Screening films with (110) faces by ionisation energy

This search covers 11 films with (110) faces. The goal is an ionisation energy of 4.9 eV, within 0.2 eV. Each candidate is calculated in turn with PBE0@PBE in GPAW. The input structures had been relaxed with r2SCAN.

The following values of the band gap were calculated earlier. There is one per candidate.

| candidate | crystal structure | film | band gap (eV) |
|---|---|---|---|
| Ge2N2O(110) | Cmc2_1 | 9.8 Å | 4.226 |
| LaSO(110) | Cmce | 8.1 Å | 3.746 |
| Cs2PtF6(110) | Fm-3m | 12.7 Å | 5.384 |
| Ba2YTaO6(110) | Fm-3m | 6.0 Å | 4.322 |
| AlAs(110) | zinc blende | 6.0 Å | 1.643 |
| SiO2(110) | I-42d | 5.3 Å | 6.809 |
| RbBr(110) | rock salt | 14.9 Å | 5.622 |
| ZrSiO4(110) | I4_1/amd | 7.0 Å | 6.955 |
| Ga2SeS(110) | Pmn2_1 | 10.4 Å | 2.897 |
| MgTe(110) | rock salt | 4.2 Å | 2.954 |
| CaSe(110) | rock salt | 6.2 Å | 2.886 |

Candidates are chosen with one trend in mind. In earlier results for films with (110) faces, those with a larger band gap mostly show a higher ionisation energy.

1. The first crystal tried is MgTe(110), with an ionisation energy of 5.8 eV.
2. The value exceeds the target. The search moves to a smaller band gap. CaSe(110) has 2.886 eV and gives 5.0 eV.

The search is complete after two runs. This crystal meets the target.